# Finding the biaxial strain in the (11-20) plane that gives LiTiS2 (P-3m1) a chosen phonon-limited resistivity at 300 K

For LiTiS2 (P-3m1), we search for the biaxial strain in the (11-20) plane that brings the phonon-limited resistivity at 300 K to 85.26 μΩ cm, accepting any result within 0.60 μΩ cm. All runs use PBEsol in the unnamed plane-wave code. Runs are available at -0.8, 0, +0.8 and +1.6 % and at no other settings.

The search opens with a run at 0 %, which gives 77.17 μΩ cm. The value lies below the target. One point does not show the direction of change, so we try +0.8 % next and get 81.11 μΩ cm. At +1.6 %, the available setting closest to the linear estimate of +1.64 % from the last two runs, the result is 85.52 μΩ cm. With this result inside the tolerance, we stop after three runs.